Using UPET with PET-OMat-S, I determine at which pressure the volume per atom of ZnInCuSb2 (Pmmm) is 23.05 Å³, to within 0.10 Å³. The protocol allows runs at 0, 1.5, 3 and 6 GPa and at no other settings.

My first calculation is at 6 GPa, with a result of 21.53 Å³. So far the value is too low. It is known that pressure lowers the volume per atom. I therefore choose 1.5 GPa as the next setting and obtain 22.99 Å³. With this the target is met, and I close the search after two runs.